The 15 crystals that contain selenium are searched for a band gap of 4.16 eV, within 0.20 eV, by calculating one candidate at a time with TASK in VASP. Geometries come from a prior relaxation with r2SCAN.

The mean atomic mass of each candidate is already known:

| candidate | structure | mean atomic mass (u) |
|---|---|---|
| AlPSe4 | I-4 | 62.3 |
| CdAg2SnSe2S2 | P1 | 83.6 |
| MgSe | rock salt | 51.6 |
| In2Se2S | Imm2 | 83.9 |
| Sn3TeSe2 | C2/c | 106.9 |
| AlCuSe2 | P6_3/mmc | 62.1 |
| SeO2 | P2_12_12_1 | 37.0 |
| ZnCdTeSe | Pmm2 | 96.1 |
| OsSe4 | C2/m | 101.2 |
| BeCdTeSe | Pmm2 | 82.0 |
| CdCu2SnSe4 | Aem2 | 84.3 |
| HgSe | wurtzite | 139.8 |
| Nb6PbSe16 | Amm2 | 88.2 |
| CdCu2SnSe4 | Ama2 | 84.3 |
| CdAg2SnSe2S2 | Aem2 | 83.6 |

For crystals that contain selenium, earlier results link a higher mean atomic mass mostly to a smaller band gap. The search uses this to choose candidates.

1. HgSe comes first and gives 0.00 eV.
2. Too low. Next is AlPSe4, whose mean atomic mass is lower at 62.3 u, giving 2.30 eV.
3. This is too low, so a crystal with a lower mean atomic mass comes next: MgSe, with 51.6 u. It gives 3.96 eV.

The value falls inside the tolerance, so the search stops with this crystal.